## Sr2MgWO6 (I4/m) and biaxial strain in the (001) plane: a step-by-step search for a wanted mean nearest-neighbour distance

The task is to find the biaxial strain in the (001) plane at which Sr2MgWO6 (I4/m) has a mean nearest-neighbour distance of 2.094 Å, give or take 0.001 Å. We use SevenNet-0 in SevenNet and try one setting after another. Only -3.6, -2.4, -1.2 and 0 % are available as settings for the runs, and any answer must be chosen from among them.

We begin with a first run at −2.4 %, which gives 2.086 Å. Because the current value is too low, we need to push it the other way. Here a basic physical fact helps: stretching a crystal usually moves its atoms apart. Following it, we choose 0 % and obtain 2.102 Å.

If we draw a straight line through the two most recent results, it meets the target near −1.2 %. We therefore run at −1.2 %, the closest available setting, and get 2.094 Å. This is close enough to 2.094 Å to count as a match, so no further runs are needed. In total we made three runs.